Among 12 crystals with the Heusler structure, a crystal with a maximum zone-centre phonon frequency without LO shift of 124.5 cm⁻¹, to within 9.0 cm⁻¹, was sought. Candidates were calculated one after another with PBE, using GPAW. The following table gives the mean atomic mass of each candidate, which was known before the search began.

| candidate | mean atomic mass (u) |
|---|---|
| Li2MnSn | 47 |
| Al2CoPt | 77 |
| CdFeCo2 | 72 |
| Li2AlAg | 37 |
| RuWSi2 | 85 |
| ScGa2Au | 95 |
| Al2CoCu | 44 |
| FeCo2Ge | 62 |
| Li2MgSn | 39 |
| LiGa2Ir | 85 |
| ScAuPb2 | 164 |
| LuInCu2 | 104 |

Earlier work on crystals with the Heusler structure had shown a general tendency for a higher mean atomic mass to accompany a lower maximum zone-centre phonon frequency without LO shift, and the search followed this tendency.

1. Al2CoPt was calculated first, and its maximum zone-centre phonon frequency without LO shift was found to be 317.2 cm⁻¹.
2. Being too high, the result led to the choice of ScAuPb2, a crystal with a higher mean atomic mass of 164 u, which yielded 119.7 cm⁻¹.

This crystal matched the target of 124.5 cm⁻¹, and the search ended after two runs.